Using PBEsol in GPAW 26.7.0, the shear strain between [11-20] and [0001] is varied until the band gap of InP (wurtzite) lies within 0.004 eV of 0.574 eV. Runs are possible at 0, +1.5, +3 and +4.5 % only, so the answer has to be one of these settings.

Starting at +1.5 %, the calculation gives 0.644 eV. The result lies above the target. To find out which way to move, the next run is made at +3 %, which gives 0.612 eV. According to a straight line through the two latest runs, the target should be met near +4.8 %. The nearest setting, +4.5 %, gives 0.572 eV. Here the target of 0.574 eV is met within the tolerance, after three runs in total.